Which of 10 crystals that contain sulfur has a band gap of 2.2 eV, to within 0.1 eV? The band gap is calculated with HSE06 in VASP 6.6.1, one candidate at a time. Before these calculations were made, each structure was relaxed using PBEsol.

Each candidate's mean atomic mass is available in advance, and the values are set out below.

| candidate | structure | mean atomic mass (u) |
|---|---|---|
| Y2ZnS4 | spinel | 53.06 |
| Na2S | antifluorite | 26.01 |
| Hg2PbSeS2 | I-4m2 | 125.25 |
| Zn3Si2GeC3S3 | P31m | 38.10 |
| Ge6TeSe3S2 | P1 | 72.03 |
| Cs4SnTeS3 | R3m | 97.13 |
| AlGaCu2S4 | I-4 | 44.00 |
| Hg4TeSe2S | P3m1 | 140.00 |
| Ge4SnTe2S3 | R3m | 76.06 |
| Hg4Se3S | Pm-3m | 133.92 |

Among crystals that contain sulfur, a higher mean atomic mass has mostly gone with a smaller band gap in earlier results, and this guides which candidate to try. The search opens with Ge6TeSe3S2, which gives 0.4 eV. That is too low, so we turn to a crystal with a lower mean atomic mass: Na2S, whose mean atomic mass is 26.01 u. It gives 3.5 eV. From a linear estimate, a mean atomic mass of about 45.31 u should hit the target. Of the remaining crystals, AlGaCu2S4 is closest at 44.00 u, and its result is 2.6 eV. The straight line through the last pair of results reaches the target at a mean atomic mass of about 52.00 u. We therefore take Y2ZnS4, whose mean atomic mass is 53.06 u, and find 1.6 eV. Taking the results so far together with the rule that has guided the search, the crystal we are looking for should have a mean atomic mass between 44.00 u and 53.06 u. None of the candidates not yet tried falls within that range, so the search ends here. The closest result was that of AlGaCu2S4, at 2.6 eV.